AlGaIn2P4 (R3m): setting the mean nearest-neighbour distance by biaxial strain in the (0001) plane

At which biaxial strain in the (0001) plane does the mean nearest-neighbour distance of AlGaIn2P4 (R3m) reach 2.414 Å, within 0.001 Å? Calculations with PBEsol in VASP 6.6.1 answer this. At settings other than -1.6, -0.8, 0, +0.8 and +1.6 %, no runs can be done.

Starting at +1.6 % yields 2.432 Å. It is known that stretching a crystal usually moves its atoms apart. With the current value too high, that points to +0.8 %, and the run there gives 2.426 Å.

Drawing a straight line through the last two points puts the target near −0.80 %, so −0.8 % comes next and gives 2.414 Å. This falls within the tolerance, so the search for 2.414 Å ends with three runs.